Among 9 crystals of two elements, one was sought with an elastic constant C11 of 240 GPa, within 10 GPa. The MACE-MPA-0 calculations, run in MACE, took one candidate at a time.

Below are the candidates together with their mean nearest-neighbour distance, as found in earlier calculations.

\begin{tabular}{lr}
\hline
candidate & mean nearest-neighbour distance (Å) \\
\hline
Ba3C (P6\_3/mcm) & 2.8277 \\
InN (rock salt) & 2.3472 \\
RbH (rock salt) & 2.9955 \\
CoPd8 (I4/mmm) & 2.7260 \\
FeNi (P4/mmm) & 2.5086 \\
FePt3 (Cu3Au type) & 2.7655 \\
Ba3Sb (Fm-3m) & 3.8197 \\
PrCd3 (Fm-3m) & 3.1732 \\
Ni2Pd (CdI2 type) & 2.5146 \\
\hline
\end{tabular}

This rule held for crystals of two elements in earlier results: those with a larger mean nearest-neighbour distance mostly had a lower elastic constant C11. It shaped the order of the search.

The calculation for InN, the first candidate, gave 275 GPa. Too high, and the search moved to a larger mean nearest-neighbour distance, choosing FeNi (2.5086 Å), which gave 313 GPa. Contrary to the rule of thumb, FeNi took the value further from the target. The mean nearest-neighbour distance alone did not decide the outcome, and the search continued. Since the value was above the target, CoPd8 was tried next, with a larger mean nearest-neighbour distance of 2.7260 Å. The result was 247 GPa. The match was close enough to 240 GPa, and the search among the crystals ended with this one.